This section finds the pressure that gives ScTaPb2O6 (P4/mmm) a band gap of 2.09 eV, within 0.01 eV. All runs used PBE as implemented in CP2K. The crystal structures had been relaxed beforehand with r2SCAN. Only 0, 2, 4 and 8 GPa are available as settings for the runs.

The first run, at 8 GPa, gives 2.02 eV. An extreme setting was tried first. It gave a value that was too low, which left settings on one side only. The second run, with 2 GPa, gave 2.09 eV. This is within the tolerance, and the search ends.